A target defect formation energy among hafnium vacancies

We look for a crystal among 13 hafnium vacancies whose defect formation energy is 6.3 eV, to within 0.6 eV. Candidates are calculated one by one with PBE in Quantum ESPRESSO 7.5.

For each candidate, the maximum shift of a host atom from earlier calculations is as follows.

<table>
<tr><th>candidate</th><th>crystal structure</th><th>defect</th><th>max. shift of a host atom (Å)</th></tr>
<tr><td>ZrHf2TiN4</td><td>Pmm2</td><td>Hf vacancy (site 1 of 2), cell of 31 atoms</td><td>0.10</td></tr>
<tr><td>Zr4Hf3Sn</td><td>Pmm2</td><td>Hf vacancy (site 3 of 3), cell of 31 atoms</td><td>0.10</td></tr>
<tr><td>HfO2</td><td>P4_2/nmc</td><td>Hf vacancy, cell of 23 atoms</td><td>0.21</td></tr>
<tr><td>Hf3TaNb2C6</td><td>P-3m1</td><td>Hf vacancy (site 1 of 2), cell of 35 atoms</td><td>0.07</td></tr>
<tr><td>Hf2TiCN2</td><td>P3m1</td><td>Hf vacancy (next to 3 C and 3 N), cell of 23 atoms</td><td>0.11</td></tr>
<tr><td>Hf3TiO8</td><td>C222</td><td>Hf vacancy (site 2 of 2), cell of 35 atoms</td><td>0.50</td></tr>
<tr><td>Hf2SiGeO8</td><td>I-4</td><td>Hf vacancy (site 1 of 2), cell of 23 atoms</td><td>0.46</td></tr>
<tr><td>BaHf2PbO6</td><td>Pmm2</td><td>Hf vacancy, cell of 29 atoms</td><td>0.98</td></tr>
<tr><td>HfC</td><td>I4/mmm</td><td>Hf vacancy, −0.8% biaxial strain in the (001) plane, cell of 31 atoms</td><td>0.10</td></tr>
<tr><td>HfTa2NbC3</td><td>R3m</td><td>Hf vacancy, cell of 27 atoms</td><td>0.06</td></tr>
<tr><td>HfTi3N4</td><td>R-3m</td><td>Hf vacancy, cell of 31 atoms</td><td>0.08</td></tr>
<tr><td>Hf2InC</td><td>P6_3/mmc</td><td>Hf vacancy, cell of 31 atoms</td><td>0.11</td></tr>
<tr><td>Zr2HfN3</td><td>I4/mmm</td><td>Hf vacancy, cell of 29 atoms</td><td>0.14</td></tr>
</table>

Earlier results for hafnium vacancies show that those with a larger maximum shift of a host atom mostly have a higher defect formation energy. This guides the choice of the next candidate.

For the first candidate, the Hf vacancy in HfC, the defect formation energy comes out as 7.0 eV. The result lies above the target, so the search moves to a smaller maximum shift of a host atom. The Hf vacancy in Hf3TaNb2C6, at 0.07 Å, gives 6.4 eV. This crystal is the one the search was for. It took two runs to find it.